# Determination of the share of Pb replaced by Sr at which PbS (rock salt) reaches a target longitudinal speed of sound

Objective: find the share of Pb replaced by Sr at which the longitudinal speed of sound of PbS (rock salt) reaches 5.1 km/s within 0.1 km/s. Each run is a PET-OMAD-S calculation in UPET 0.3.1. Runs are available only at the following settings: 0, 25, 75 and 100 %.

The initial calculation at 75 % yields 4.4 km/s.

Result too low. To establish the direction, the next run is at 0 %: 3.4 km/s.

The last step went in the wrong direction. The next run is at 100 %, on the other side, and gives 5.0 km/s.

The tolerance is met. No further runs are made.